The aim is to find the thickness of a film with (100) faces at which SiGeN2O (P2_1) has a band gap of 2.783 eV, to within 0.010 eV. Each trial setting is calculated with PBE using Quantum ESPRESSO. Runs are available at 4.8, 9.7, 14.5 and 19.3 Å and at no other settings.

We begin at 19.3 Å and obtain 2.940 eV.
With the first run at a limit of the range and its value too high, the remaining choices all lie on one side. The run at 9.7 Å yields 2.778 eV.
The result is close enough to the target of 2.783 eV, and no further runs are needed.